The question here is which of the 9 crystals that contain sulfur comes to a minimum direct gap of 0.94 eV, to within 0.10 eV. Calculations are done one candidate at a time, with r2SCAN+rVV10 in the unnamed code.

For each candidate, the formation energy is already known from earlier calculations and is given here.

```
candidate    structure  formation energy (eV/atom)
Cu2GeTeS2         Imm2                      -0.335
LiYS2            I-42d                      -1.938
Rb4Ni3Pd3S8         C2                      -0.918
HfSnS4            P2/m                      -1.181
CdPbS2          I4/mcm                      -0.660
Li12Ga4SO11       Amm2                      -1.874
Ga2Bi2Te3S3         Pm                      -0.343
Cd5TeSe3S         Imm2                      -0.690
SnSO4             Pnma                      -1.536
```

The choice was guided by earlier results for crystals that contain sulfur: where the formation energy is higher, the minimum direct gap is mostly smaller. LiYS2 is calculated first and gives 3.45 eV. The value is above the target, so Cd5TeSe3S is chosen for its higher formation energy of -0.690 eV/atom. Its result is 0.90 eV. This crystal meets the target within the tolerance, and the search finished after two runs.